Calculations with MACE-MPA-0 in MACE were used to find the biaxial strain in the (111) plane at which Si5Ge3 (P-43m) attains a volume per atom of 21.052 Å³, within 0.080 Å³. Results can be obtained at -2.4, -1.2, 0, +1.2 and +2.4 %, and at no other settings.

The search was begun at 0 %, where 21.381 Å³ was obtained. The result up to this point was too high. This, together with the fact that stretching a crystal usually gives it more volume, led to −1.2 % being calculated next, and 21.005 Å³ was obtained. This lies within the tolerance, and the search was ended after two runs.